# Ta2VN3 (P-6): dependence of the mean nearest-neighbour distance on biaxial strain in the (0001) plane

Target: a mean nearest-neighbour distance of 2.0457 Å (tolerance 0.0010 Å) for Ta2VN3 (P-6), adjusted through the biaxial strain in the (0001) plane. Method: PBEsol, SIESTA. Within this data set, the setting takes the values -2.25, -1.5, -0.75 and 0 % only.

The first run, at −0.75 %, gives 2.0382 Å.
The result is too low. The side of the next step is fixed by the fact that stretching a crystal usually moves its atoms apart, and the run at 0 % gave 2.0464 Å.
The deviation from the target of 2.0457 Å is within the tolerance, and the search ends after two runs.
Exactly 2.0457 Å is expected at about −0.064 %, as interpolated between the runs.